Goal: find the thickness of a film with (11-20) faces at which ZnCdSe2 (P3m1) has a band gap of 2.29 eV within 0.03 eV, using HSE06@PBE calculations in GPAW. All crystal structures had been relaxed with r2SCAN before these calculations. Runs are possible only at 6.2, 8.2, 10.3 and 12.4 Å.

With 10.3 Å as the starting point, the value is 2.39 eV.

With the value above target and no direction yet known, a run at 8.2 Å follows and yields 2.61 eV.

Wrong direction. Turning to the other side, a run at 12.4 Å gives 2.27 eV.

The target of 2.29 eV is met within the tolerance, and the search is complete after three runs.